Adjusting pressure to obtain a given refractive index at 589 nm for TiCoGe (P-62m)

Using VASP with r2SCAN, I determine at which pressure the refractive index at 589 nm of TiCoGe (P-62m) is 3.53, to within 0.01. The set of settings I can compute is fixed to 0, 2.5, 5 and 10 GPa, and no other setting can be checked.

My first calculation is at 0 GPa, with a result of 3.42. The first run, at the extreme end of the available settings, gave a result that was too low, so only the settings on one side of it remain. I continue with 2.5 GPa, which gives 3.49.

A straight line through the last two runs reaches the target at about 3.9 GPa. The nearest available setting is 5 GPa, which gives 3.55. The search ends without a match. Neighbouring settings 2.5 GPa and 5 GPa bracket the target of 3.53, yet both results stay outside the tolerance. I record 5 GPa as the closest, with 3.55, and note that linear interpolation puts the target at about 4.2 GPa.